The goal is a crystal with a density of states near the Fermi level of 0.76 states/eV per atom, within 0.02 states/eV per atom. The candidates are 9 films with (100) faces that contain tellurium. We compute them one after another with PBEsol in the unnamed code.

Previous calculations provide the mean nearest-neighbour distance for all candidates. The table below collects them.

| candidate | crystal structure | film | mean nearest-neighbour distance (Å) |
|---|---|---|---|
| Te3S2(100) | – | 11 Å, S at the surface | 2.701 |
| Hf5Si2Ge3Te5(100) | – | 10 Å, Si at the surface | 2.778 |
| Mn4P3Te(100) | – | 10 Å, Te at the surface | 2.312 |
| Sc5GeTe4(100) | I4/m | 13.7 Å | 2.734 |
| HfGeTe(100) | P4/nmm | 5.8 Å | 2.811 |
| In2Te(100) | C2/m | 12.9 Å | 2.988 |
| Cu3SbTe4(100) | I-42m | 15.1 Å | 2.540 |
| Nb2Te3(100) | C2/m | 6.2 Å | 2.761 |
| In3SbTe2(100) | Immm | 8.6 Å | 2.912 |

The choice of candidates follows a trend in earlier results for films with (100) faces that contain tellurium. There, a larger mean nearest-neighbour distance mostly comes with a lower density of states near the Fermi level.

1. We start with Te3S2(100), which gives 0.59 states/eV per atom.
2. Since the value is below the target, we try Cu3SbTe4(100), with a smaller mean nearest-neighbour distance of 2.540 Å. This gives 0.54 states/eV per atom.
3. Cu3SbTe4(100) departs from the expected trend. Its result lies further from the target. Other factors besides the mean nearest-neighbour distance must matter. Since the value is below the target, we try Mn4P3Te(100), with a smaller mean nearest-neighbour distance of 2.312 Å. This gives 0.76 states/eV per atom.

The target, 0.76 states/eV per atom, is thus met by this crystal. In total the search took three runs.